The in-plane stress of WMoSi3Ge (P4mm) as a function of biaxial strain in the (001) plane

The question here concerns WMoSi3Ge (P4mm): for what biaxial strain in the (001) plane is its in-plane stress equal to 4.74 GPa, within 1.00 GPa? I address it with r2SCAN, as implemented in VASP. The available data are limited to the settings -2, -1, +1 and +2 %.

A first calculation at -2 % yields -10.66 GPa. The search has so far produced a value that is too low. As more stretching needs more tensile stress, the setting to try next is +1 %. Its result is 4.72 GPa. The result falls within the tolerance, and two runs were enough to reach it.